**Screening of crystals with the antifluorite structure for a target heat capacity at 300 K**

Of 13 crystals with the antifluorite structure, one is sought whose heat capacity at 300 K comes to 25.55 J/(K·mol of atoms), within 0.10 J/(K·mol of atoms). Each candidate is calculated in turn with PBEsol in VASP 6.6.1.

The mean atomic mass of each candidate is already known:

| candidate | mean atomic mass (u) |
|---|---|
| Al2Pd | 53 |
| Li2Te | 47 |
| K2Se | 52 |
| Rb2O | 62 |
| K2O | 31 |
| Rb2Te | 100 |
| Na2O | 21 |
| K2S | 37 |
| Li2O | 10 |
| K2Pt | 91 |
| Hg2Ge | 158 |
| Mg2Sn | 56 |
| Ca2Pb | 96 |

Among crystals with the antifluorite structure, a higher mean atomic mass has mostly gone with a higher heat capacity at 300 K in earlier results, and the search uses this as a guide. First comes Ca2Pb. Its heat capacity at 300 K is 24.61 J/(K·mol of atoms). The value is too low. With a higher mean atomic mass of 100 u, Rb2Te is next and gives 25.55 J/(K·mol of atoms). This crystal meets the target of 25.55 J/(K·mol of atoms) within the tolerance and is the one that was looked for.